### Finding the share of Se replaced by Te that gives Ga2SeS (single layer) its target band gap

Task for Ga2SeS (single layer): tune the share of Se replaced by Te until the band gap hits 1.796 eV, within 0.020 eV. All runs use LDA in VASP. Before these calculations, another method, r2SCAN, relaxes the crystal structures. We can run the calculations only at 0, 25, 50, 75 and 100 %.

We start at 100 % and get 1.554 eV.

Since the first run already uses an extreme setting and its value is too low, the search can only move one way. 50 % is next and gives 1.684 eV.

A straight line through the last two runs reaches the target at about 7 %. The nearest available setting is 0 %, and it gives 1.943 eV.

From the last two runs a straight line gives roughly 28 %. We take 25 % as the nearest setting. Result: 1.803 eV.

The value is close enough to 1.796 eV, so the search closes after four runs.